Picking a crystal with a set effective electron mass from crystals that contain antimony

To find a crystal among 10 crystals that contain antimony with an effective electron mass of 1.1 mₑ (within 0.1 mₑ), I calculated candidates one at a time using LDA in SIESTA. All calculations start from structures already relaxed with rev-vdW-DF2.

Based on earlier calculations, the candidates have the following minimum direct gap:

```
candidate   structure  minimum direct gap (eV)
GeBiSbTe4         R3m                     0.38
AlB3SbN3         Imm2                     1.73
GeBiSbTe4      P2_1/m                     0.40
Mg2Sb2O5        P-3m1                     1.48
B2SbN3           C2/m                     0.57
B5SbN6             Cm                     3.18
Y2GeSb2Te7       P3m1                     0.59
ScGe2SbS5        P3m1                     0.83
ScGe2SbTe5       P3m1                     0.40
Sb4Te3S3           Cm                     0.55
```

Among crystals that contain antimony, a larger minimum direct gap mostly goes with a larger effective electron mass, at least in earlier results. That is a useful guide here.

For GeBiSbTe4 (R3m), the first candidate, the calculation gives 0.1 mₑ.

The value falls short, so the choice falls on B5SbN6, which has a larger minimum direct gap of 3.18 eV. It gives 1.1 mₑ.

It falls within the tolerance, so the crystal has been found.